**Band gap of SiO2 (rutile) as a function of shear strain between [001] and [110]**

At what shear strain between [001] and [110] does the band gap of SiO2 (rutile) come to 8.250 eV, within 0.007 eV? To answer this, we carried out G0W0@LDA calculations with ABINIT 10.8.3. The crystal structures used here had been relaxed beforehand with LDA. The setting can take only the values 0, +2.25, +4.5 and +6.75 %, and no other values were available for the calculations.

We started at +6.75 %, which gives 8.137 eV. Because the first run was made at an extreme setting and its value came out too low, the search can move in one direction only. With +4.5 %, the result is 8.209 eV.

A straight line through the last two runs reaches the target at about +3.2 %. The nearest available setting is +2.25 %, which gives 8.254 eV. With this, the target of 8.250 eV is met within the tolerance, and the search is finished after three runs.

Each run mentioned in the text appears in the table below, arranged in the order of calculation.

| strain (%) | band gap (eV) |
|---|---|
| 6.75 | 8.137 |
| 4.5 | 8.209 |
| 2.25 | 8.254 |